We search 13 crystals of space group P4/mmm for a Fermi velocity of 10.668 ×10⁵ m/s within 0.300 ×10⁵ m/s. The Fermi velocity of each candidate is calculated separately with TPSS in VASP. Structure relaxation had been done separately with r2SCAN. The mean atomic mass is available for all candidates and appears in the following table.

```
candidate  mean atomic mass (u)
TiTaRu2                     108
Zr2TiZn                      74
Pt2SeO                      121
LaInN2                       70
Pt2TeSe                     149
InAg2Au                     132
Pt2SeS                      125
TiNbRu2                      86
Zr2TiIn                      86
InAuPd2                     131
Zr2TiAl                      64
TiAl                         37
TaRu                        141
```

For crystals of space group P4/mmm, earlier results link the mean atomic mass to the Fermi velocity. Those with a higher mean atomic mass mostly have a higher Fermi velocity. The search makes use of this trend.

1. For TiNbRu2, the first candidate, the Fermi velocity is 3.535 ×10⁵ m/s.
2. This result is too low, so the next candidate should have a higher mean atomic mass. It is Pt2TeSe, with a mean atomic mass of 149 u, and gives 10.505 ×10⁵ m/s.

This value is within the tolerance. The search ends with this crystal, after two runs.